A search was made for the pressure at which the band gap of AlB2N3 (Cm) equals 3.107 eV to within 0.010 eV, using rev-vdW-DF2 as implemented in Quantum ESPRESSO 7.5. Only the settings 0, 3, 6 and 12 GPa can be examined, as the runs are restricted to these values.

At 12 GPa, the initial run yields 2.896 eV. With the first run placed at one end of the range of settings and its result too low, the remaining candidates all lay on one side, and the following run, at 6 GPa, gave 3.001 eV.

The straight line connecting the two latest results crosses the target at about −0.1 GPa, and the nearest available choice, 0 GPa, gives 3.107 eV. This lies within the tolerance, and the search ended there.